# Finding the biaxial strain in the (10-10) plane at which Mg2TiGeO6 (R3) reaches a wanted volume per atom

At which biaxial strain in the (10-10) plane does the volume per atom of Mg2TiGeO6 (R3) reach 10.26 Å³, within 0.02 Å³? We answer this with MACE-MPA-0 calculations in MACE. Runs can be performed at -2.4, -1.6, -0.8 and 0 %, but not at any intermediate setting.

Starting at 0 %, we obtain 10.36 Å³. So far the value is too high. We know that stretching a crystal usually gives it more volume, so the search continues with -1.6 % and obtains 10.14 Å³.

Fitting a straight line to the last two runs gives about -0.73 %. Running at -0.8 %, the nearest setting, yields 10.25 Å³. This is within the tolerance, so the search ends here after three runs.